A target volume per atom among crystals of space group P6_3/m that contain oxygen

We look for a crystal among 14 crystals of space group P6_3/m that contain oxygen whose volume per atom is 16.20 Å³, to within 0.10 Å³. Each candidate is calculated in turn, using PBE+U in VASP.

Each candidate's mean atomic mass is already known. The table below shows these values.

| candidate | mean atomic mass (u) |
|---|---|
| Cr2S3O9 | 25 |
| Ba2Sr2V2O9 | 46 |
| Ni2S3O9 | 26 |
| Rb2VGe3O9 | 39 |
| K2VGe3O9 | 33 |
| Cr2Se3O9 | 35 |
| Na2VGe3O9 | 31 |
| Cs2MnGe3O9 | 46 |
| Ca4V2O9 | 27 |
| Na2MnGe3O9 | 31 |
| Mn2Se3O9 | 35 |
| Fe2Se3O9 | 35 |
| Rb2Mn3SnO9 | 40 |
| Cs2VGe3O9 | 45 |

Earlier results for crystals of space group P6_3/m that contain oxygen show that those with a higher mean atomic mass mostly have a larger volume per atom. This trend guides the choice of candidates.

1. First, Ca4V2O9 is calculated. The result is 13.23 Å³.
2. The result falls short of the target. So we choose Cs2VGe3O9, whose mean atomic mass is higher at 45 u. Its result is 16.08 Å³.
3. This is too low. A crystal with a higher mean atomic mass is next: Ba2Sr2V2O9, with 46 u. It gives 16.22 Å³.

Ba2Sr2V2O9 gives 16.22 Å³, which meets the target. Three runs were made in all.